This search looks for the biaxial strain in the (001) plane at which the volume per atom of LaRuSi (P4/nmm) comes to 20.37 Å³, within 0.04 Å³, using PBEsol in VASP 6.6.1. Only the settings -4.5, -3, -1.5 and 0 % are available for runs.

We start at 0 % and obtain 20.76 Å³. Because stretching a crystal usually gives it more volume, a result that is too high points to −3 % as the next setting. That run gives 20.10 Å³.

A straight line through the last two runs reaches the target at about −1.8 %. The nearest available setting is −1.5 %, which gives 20.40 Å³. With the result inside the tolerance around the target of 20.37 Å³, the search finishes after three runs.